## Finding the pressure at which Si6SnC3 (Cm) reaches a target density

To determine at which pressure the density of Si6SnC3 (Cm) comes to 4.090 g/cm³ (within 0.010 g/cm³), we performed a series of PBEsol calculations with the unnamed code. Runs can be carried out only at 0, 3, 6 and 9 GPa, with no intermediate settings.

The search starts at 0 GPa with a result of 3.927 g/cm³. With the current value too low, the choice of the next setting follows from the fact that pressure raises the density. Accordingly, 6 GPa is calculated next and yields 4.096 g/cm³.

The value is within the tolerance, which ends the search. Interpolated between the runs, the setting giving precisely 4.090 g/cm³ lies at about 5.79 GPa.